Among 12 crystals that contain gallium, one is to be found whose volume per atom equals 32.27 Å³ within a tolerance of 0.70 Å³. The candidates are calculated one after another, with r2SCAN+rVV10 in VASP 6.6.1.

Values of mean atomic mass, already available for all candidates, are listed here.

| candidate | mean atomic mass (u) |
|---|---|
| Ga2InSbAs2 (P3m1) | 87.6 |
| AlGaBi2 (P-4m2) | 128.7 |
| Ga2PN (P4/mmm) | 46.1 |
| GaBPN (P3m1) | 31.4 |
| YAlGa2N4 (P2/m) | 38.9 |
| LaGaO3 (R-3c) | 51.3 |
| Cr2GaC (P6_3/mmc) | 46.4 |
| GaIn3Se2S2 (P3m1) | 79.5 |
| ScGaGe2Te5 (P3m1) | 99.8 |
| Ga2In2SbP3 (P3m1) | 73.0 |
| NbGaC2 (R3m) | 46.7 |
| Ga3P2N (P3m1) | 47.5 |

The selection is guided by earlier results for crystals that contain gallium, in which a higher mean atomic mass mostly accompanies a larger volume per atom.

The search is begun with Ga2PN, for which 13.22 Å³ is obtained. A value below the target calls for a crystal with a higher mean atomic mass. The choice falls on AlGaBi2 (128.7 u), which yields 32.06 Å³. The crystal sought has thus been found, after two runs.